### Si6GeSn (P-42m): share of Si replaced by Pb required for a target lattice parameter c

For Si6GeSn (P-42m), the share of Si replaced by Pb giving a lattice parameter c of 6.3603 Å within 0.0700 Å is located with PET-OMAD-S calculations in UPET. Computations were restricted to 0, 16.7, 50, 83.3 and 100 %.

The first run, at 0 %, gives 5.5987 Å. With the first run at an end of the range and its value too low, the remaining candidates all lie on one side. 50 % comes next and yields 6.1680 Å. Since the last step fell short, the run at 83.3 %, further in the same direction, follows and gives 6.5004 Å. Between the neighbouring settings 50 % and 83.3 % the result passes the target of 6.3603 Å, yet neither run is within tolerance. The nearest result is 6.5004 Å, from 83.3 %. Interpolating linearly gives about 69 % for the target.